### Target effective hole mass within crystals that contain zirconium

Task: among 12 crystals that contain zirconium, find one with an effective hole mass of 0.346 mₑ to within 0.030 mₑ. Candidates are calculated one after another with r2SCAN+rVV10 in the unnamed plane-wave code. For a start, here is the minimum direct gap of each candidate from earlier calculations.

| candidate | structure | minimum direct gap (eV) |
|---|---|---|
| ZrTiPb2O6 | P4/mmm | 2.705 |
| ZrGePb2O6 | Amm2 | 3.027 |
| La2ZrPbO6 | R-3 | 2.804 |
| Zr2TiPb3O9 | Amm2 | 3.214 |
| Zr2SnPbO6 | Pmm2 | 1.950 |
| Zr3SnPb2O9 | P-3m1 | 2.579 |
| ZrPtSe4 | P2/m | 0.807 |
| SrCaZr2O6 | Cmmm | 3.899 |
| ZrHf3S8 | P-3m1 | 1.834 |
| ZrHf2Pb3O9 | P-3m1 | 2.872 |
| Ba4Zr5SnO15 | Cmmm | 3.501 |
| Ca2ZrGeO6 | Amm2 | 4.099 |

In earlier results for crystals that contain zirconium, those with a larger minimum direct gap mostly showed a larger effective hole mass. So we lean on the minimum direct gap when choosing.

SrCaZr2O6 goes first and gives 1.271 mₑ. Too high, so we chose ZrHf3S8, with a smaller minimum direct gap of 1.834 eV. It gives 0.767 mₑ. Since the value exceeds the target, the next candidate is ZrPtSe4, whose minimum direct gap is smaller at 0.807 eV. Its result is 0.363 mₑ. That matches 0.346 mₑ within the tolerance, so this is our crystal.